Finding the biaxial strain in the (001) plane that gives In4SbAs3 (P-43m) a target volume per atom

Using PBEsol in GPAW 26.7.0, we looked for the biaxial strain in the (001) plane at which the volume per atom of In4SbAs3 (P-43m) equals 30.250 Å³ to within 0.040 Å³. The calculations can only be carried out at 0, +1, +2 and +3 %, so the answer has to come from among these settings.

Starting from +1 %, the result is 29.805 Å³. Our current value is too low. Physics points the way here: stretching a crystal usually gives it more volume. Following that, we moved to +3 % and obtained 30.276 Å³. This meets the tolerance, and the search is finished. Interpolated between the runs, the setting for exactly 30.250 Å³ comes out at about +2.89 %.